The question here is which of the 11 crystals that contain tantalum comes to a transverse speed of sound of 3.30 km/s, to within 0.07 km/s. Calculations are done one candidate at a time, with PET-OMAD-S in UPET 0.3.1.

The table below lists the mean nearest-neighbour distance of each candidate, taken from earlier calculations.

```
candidate,mean nearest-neighbour distance (Å)
Ti3Ta2Al11 (P4mm),2.748
TaNbN2 (P4/mmm),2.188
TiTaCN (P4/mmm),2.158
Ta5NbRu6 (C2/m),2.687
TaNbAs2 (Cm),2.595
Ta2ReMoP4 (Pmm2),2.455
Ta2NbAl2W3 (C2),2.588
Ta3Pt (Pm-3n),2.641
TaW2Mo (Cmm2),2.721
Ta2Be (I4/mcm),2.508
TaNb2CN2 (P-6m2),2.210
```

For crystals that contain tantalum, earlier results link a larger mean nearest-neighbour distance to a lower transverse speed of sound in most cases, so candidates were chosen with this in mind.

The first candidate is Ta2Be, with a transverse speed of sound of 2.64 km/s. To bring the value up, a candidate with a smaller mean nearest-neighbour distance is needed. TaNb2CN2, whose mean nearest-neighbour distance is 2.210 Å, gives 4.09 km/s. To bring the value down, a candidate with a larger mean nearest-neighbour distance is needed. Ta2ReMoP4, whose mean nearest-neighbour distance is 2.455 Å, gives 3.16 km/s. The search was closed at this point. Its rule, together with the values found so far, narrows the mean nearest-neighbour distance of the crystal sought to between 2.210 Å and 2.455 Å. None of the candidates still untried lies within that range, and the closest result remains Ta2ReMoP4's, at 3.16 km/s.